My aim was to find the biaxial strain in the (001) plane for which the in-plane stress of ZrTi5N4O6 (Cm) comes to 3.2 GPa with an accuracy of 0.3 GPa. I did this with MACE-MPA-0+D3(BJ) in MACE 0.3.16. Only -1, -0.5, +0.5 and +1 % could be used as settings in my runs.

I started at −1 % and got −3.6 GPa.

The value so far was too low. Since more stretching needs more tensile stress, I moved to −0.5 %, which gave −1.8 GPa.

The straight line through the two most recent points meets the target at about +0.89 %, so I chose +1 % as the nearest possible setting. This gave 3.2 GPa.

The result is within the tolerance, which ended the search after three runs.